The goal is the strain along [0001] under uniaxial stress that brings the mean nearest-neighbour distance of GeTe (R3m) to 2.8231 Å, within 0.0006 Å. We calculate with PET-MAD-S 1.6 in UPET 0.3.1. The data set contains runs at -1.2, 0, +1.2 and +2.4 % only.

Starting at 0 %, the calculation gives 2.8275 Å. Too high, but one run leaves the direction unknown. We therefore run at -1.2 %, which yields 2.8309 Å. A linear estimate from the last two runs puts the target near +1.6 %. We run at +1.2 %, the closest setting available, and obtain 2.8233 Å. The target, 2.8231 Å, is reached within the tolerance, and the search stops.